The task is to find, among 8 crystals of four elements, one with a band gap of 0.720 eV, to within 0.070 eV. Each candidate needs its own PBE+D4 calculation in CP2K. The crystal structures were relaxed with PBE before these calculations. The table gives the mean atomic mass, already known, for every candidate.

| candidate | structure | mean atomic mass (u) |
|---|---|---|
| Ag3AuAs4O12 | C2 | 50.61 |
| InGaZnO4 | R3m | 44.85 |
| Au2BiSbTe4 | Cc | 154.38 |
| CsRbGa2S4 | C2 | 60.76 |
| Al3Ga2InAs6 | P1 | 65.40 |
| Ga2InAsP2 | Imm2 | 65.19 |
| InBiSO2 | I4mm | 77.57 |
| AlGaIn2O6 | R3 | 42.23 |

The choice follows a trend from earlier results for crystals of four elements. Where the mean atomic mass is higher, the band gap is mostly smaller.

The first candidate is Ag3AuAs4O12, and its band gap comes out as 1.150 eV.

The value is too high. Next is Al3Ga2InAs6, whose mean atomic mass of 65.40 u is higher, and the result is 0.713 eV.

That matches the target of 0.720 eV, and the search ends after two runs.